### Finding the thickness of a film with (001) faces that gives Ga3Fe (P4_2/mnm) a chosen work function

For Ga3Fe (P4_2/mnm), the work function is to be brought to 4.413 eV within 0.007 eV by choosing the thickness of a film with (001) faces. Runs use PBEsol in GPAW. No setting other than 6.5, 9.7, 13 and 16.2 Å can be run.

A first run is made at 13 Å. It gives 4.546 eV. That is too high, and one run does not show which way to go. A second run at 16.2 Å gives 4.550 eV. This went the wrong way, so 9.7 Å is tried instead. It gives 4.526 eV. That moved towards the target without reaching it, so the next run goes further, to 6.5 Å. It gives 4.412 eV. This lies close enough to the target of 4.413 eV, and the search stops after four runs.